For Si (Cmcm), the pressure is sought at which the band gap comes to 0.42 eV (within 0.01 eV). Calculations with PBE in VASP were used for this. Calculations can be carried out at 0, 2, 4, 6 and 8 GPa only.

Starting at 0 GPa, the result is 0.51 eV. A result that is too high at the edge of the range leaves only one direction open. Accordingly, 4 GPa was chosen next, giving 0.42 eV. This falls within the tolerance, so the search is complete after two runs.